MnGeO3 (R-3): adjusting strain along [0001] under uniaxial stress to obtain a required minimum direct gap

At which strain along [0001] under uniaxial stress does the minimum direct gap of MnGeO3 (R-3) reach 1.010 eV, within 0.007 eV? This is determined here through PBEsol calculations in Quantum ESPRESSO. The runs were restricted to -3.6, -2.4, -1.2 and 0 %, and no other settings can be evaluated.

A first calculation is made at 0 %, with the result 1.152 eV. An extreme setting was used for the first run, and the resulting value exceeded the target. The remaining settings all lie on one side of it. Of these, -2.4 % came next and gave 1.059 eV. From the last two runs, a linear estimate puts the target at approximately -3.7 %. The nearest setting that can be used is -3.6 %, which gives 1.011 eV. The value is sufficiently close to the target of 1.010 eV, and the search is complete after three runs.